The question is which pressure gives CsCl (CsCl type) a bulk modulus of 40.52 GPa, with a tolerance of 1.00 GPa. Runs with PBEsol in Quantum ESPRESSO 7.5 settle it. The calculations cover only the settings 0, 1.5, 3, 4.5 and 6 GPa.

The search opens with a run at 0 GPa. It yields 18.56 GPa. The search begins at one end of the available settings. The result lies below the target, which points the search inward. The run with 1.5 GPa follows and gives 26.14 GPa. A straight line through the last two runs reaches the target at about 4.3 GPa. The nearest available setting is 4.5 GPa, and it gives 39.97 GPa. This lies within the tolerance, and the search ends after three runs.